Target: defect formation energy of 5.86 eV, tolerance 0.30 eV, among 10 scandium vacancies. Defect formation energy is computed per candidate, using r2SCAN in VASP. Earlier calculations supply outward shift of the neighbours for all candidates, listed below.

\begin{tabular}{lrrr}
\hline
candidate & crystal structure & defect & mean outward shift of neighbours (Å) \\
\hline
ScAs & rock salt & Sc vacancy, cell of 31 atoms & 0.01 \\
ScAuSi & P-6m2 & Sc vacancy (site 2 of 2), cell of 23 atoms & -0.05 \\
Sc5Al3N8 & C2/m & Sc vacancy (site 2 of 3), cell of 31 atoms & 0.12 \\
Y2ScAlN4 & R3m & Sc vacancy, cell of 31 atoms & 0.12 \\
YSc2AlN4 & C2/m & Sc vacancy, cell of 31 atoms & 0.17 \\
ScAl2BiO6 & R3 & Sc vacancy, cell of 39 atoms & 0.23 \\
ScBiSO2 & P-6m2 & Sc vacancy, cell of 29 atoms & 0.38 \\
YSc2N3 & C2/m & Sc vacancy (site 1 of 2), cell of 23 atoms & 0.15 \\
Sc2AlN3 & Cmcm & Sc vacancy (site 1 of 2), cell of 23 atoms & 0.09 \\
Sc5Si3 & P6\_3/mcm & Sc vacancy (15-fold site), cell of 31 atoms & 0.01 \\
\hline
\end{tabular}

Guide for the selection: in earlier results for scandium vacancies, outward shifts of the neighbours and defect formation energies mostly rise together.

Run 1, the Sc vacancy in ScAl2BiO6: 11.35 eV.

Result too high. Next candidate the Sc vacancy in ScAs, outward shift of the neighbours 0.01 Å, smaller than before. Result 5.81 eV.

This crystal meets the target within tolerance. The search stops here.